At which pressure does the volume per atom of Si4SnC5 (I-4m2) come to 11.13 Å³, within 0.04 Å³? This was answered with GFN1-xTB calculations in tblite 0.8.0. Runs were possible only at 0, 5, 10 and 15 GPa.

Run 1 was made at 0 GPa and gave 11.66 Å³. It is known that pressure lowers the volume per atom. Because the current value was too high, 10 GPa was chosen next. It gave 11.13 Å³. This was close enough to 11.13 Å³ to end the search. In total it took two runs.